# Finding a target density among crystals of three elements

14 crystals of three elements. Looking for a density of 6.271 g/cm³ (within 0.100 g/cm³). One calculation per candidate, MACE-MPA-0+D3(BJ) in MACE.

Each candidate's mean atomic mass is already available. Here it is.

| candidate | structure | mean atomic mass (u) |
|---|---|---|
| HfSiO4 | I4_1/amd | 45.10 |
| InBi3S6 | R3m | 93.41 |
| Al4AsP3 | Amm2 | 34.47 |
| GaB3N4 | P-43m | 19.77 |
| AlGaSe3 | R32 | 66.72 |
| Ga3BN4 | P-43m | 34.50 |
| ZnSn3O4 | P4mm | 60.69 |
| In2SeS | P2_1/m | 85.17 |
| BaSrO4 | Cmmm | 48.16 |
| BaSiN2 | P3m1 | 48.36 |
| Ga3In5Se8 | P3m1 | 88.44 |
| Ge2N2O | Cmc2_1 | 37.85 |
| GaAlP2 | P-4m2 | 39.66 |
| Hf5SiN8 | R-3m | 73.76 |

For crystals of three elements, a higher mean atomic mass mostly goes with a higher density. That is from earlier results. We use it to pick the next candidate.

Al4AsP3 first. Result: 2.764 g/cm³.

This is below the target, so a crystal with a higher mean atomic mass is next: In2SeS, with 85.17 u. It gives 5.687 g/cm³.

Under target, so higher mean atomic mass next. Candidate InBi3S6, mean atomic mass 93.41 u. Result: 6.224 g/cm³.

This crystal is the one we wanted. Search done after three runs.